This section describes a search among 12 point defects in crystals that contain platinum for one whose change in volume per atom equals 1.137 %, within 0.200 %. Each candidate is calculated individually with r2SCAN+D3(BJ) in GPAW. The table below lists the previously calculated distance to the site's neighbours for each of the candidates.

| candidate | crystal structure | defect | mean distance to neighbours (Å) |
|---|---|---|---|
| Pt2SnSe6 | P-3m1 | 25% In | 2.7175 |
| HfPtTeSe3 | Pm | 16.7% I | 2.8615 |
| PtSnSe3S | Pm | 25% Al | 2.5358 |
| TiPtS4 | P-3m1 | Cl-doped, cell of 24 atoms | 2.5536 |
| ZrPtTeSe3 | P3m1 | Bi-doped, cell of 24 atoms | 2.7315 |
| Pt3TeSe5 | P3m1 | 20% P | 2.4242 |
| PtSeS | P3m1 | 16.7% Sb | 2.6127 |
| PtSnSe2S2 | P3m1 | Nb-doped, cell of 24 atoms | 2.5492 |
| Pt3Se5S | R3 | 20% Bi | 2.7192 |
| TiPt3Se7S | Pm | 14.3% Br | 2.7622 |
| PtSe2 | CdI2 type | Rh-doped, cell of 27 atoms | 2.4860 |
| PtTeSe | P3m1 | Al-doped, cell of 27 atoms | 2.6189 |

In earlier results for point defects in crystals that contain platinum, those with a larger distance to the site's neighbours have mostly shown a larger change in volume per atom. The search makes use of this relation when selecting candidates. Bi-doped ZrPtTeSe3 is taken as the first candidate. The calculated change in volume per atom is -0.686 %. The value lies below the target. The search therefore moves to HfPtTeSe3 with 16.7% I, whose distance to the site's neighbours of 2.8615 Å is larger, and obtains 5.240 %. A straight line through the last two results places the target at a distance to the site's neighbours of about 2.7715 Å. Of the remaining candidates, TiPt3Se7S with 14.3% Br comes closest, at 2.7622 Å, and gives 0.958 %. This is the crystal that was sought, and the search concludes here.